The biaxial strain in the (010) plane required for a set volume per atom in Ta3WN4 (Imm2)

Which biaxial strain in the (010) plane gives Ta3WN4 (Imm2) a volume per atom of 10.96 Å³, to within 0.04 Å³? Calculations with SevenNet-l3i5 in SevenNet are used to find out. Consider only -2, -1, 0, +1 and +2 %, since runs at any other setting are not possible here.

The run at +2 % returns 11.15 Å³. The value so far is too high. Since stretching a crystal usually gives it more volume, the next setting is 0 %. It gives 10.80 Å³.

From the last two runs, a linear estimate gives +0.9 %. The run at the nearest setting, +1 %, yields 10.98 Å³. The value is accepted. In total, three runs were made.